There are 16 crystals that contain tantalum to choose from. We want one with an elastic constant C11 of 142.3 GPa, give or take 20.0 GPa. Each candidate is calculated in turn with PET-OMAD-S in UPET. Earlier calculations supply one number per candidate: its mean nearest-neighbour distance. The table gives these numbers.

```
candidate    structure  mean nearest-neighbour distance (Å)
Ta6SnPb           Pm-3                                2.700
TaAg3       Cu3Au type                                2.884
TaVMoP3            P-6                                2.416
TaNb3Si2C6        P3m1                                1.989
Ta2V2SiC3          R3m                                2.167
Ta2NbN3            P-6                                2.077
TaBeSi        P6_3/mmc                                2.296
BaTaS3        P6_3/mmc                                2.656
NaTaN2            R-3m                                2.200
HfTa3CN3         Pm-3m                                2.208
TaNb2CN2         P-6m2                                2.210
TiTaSiC            R3m                                2.272
Ti3Ta2Al11        P4mm                                2.748
TaW7             Im-3m                                2.744
LiTaSe3           R-3c                                2.513
TaReMoP3           P-6                                2.443
```

The choice follows a trend seen in earlier results for crystals that contain tantalum. In these crystals, the elastic constant C11 mostly falls as the mean nearest-neighbour distance rises. A larger mean nearest-neighbour distance usually means a lower elastic constant C11. For HfTa3CN3, the first candidate, the elastic constant C11 is 667.1 GPa. That is too high. So the next crystal should have a larger mean nearest-neighbour distance. We pick TaAg3, with 2.884 Å. It gives 141.5 GPa. This crystal is the one that was sought, and the search stops.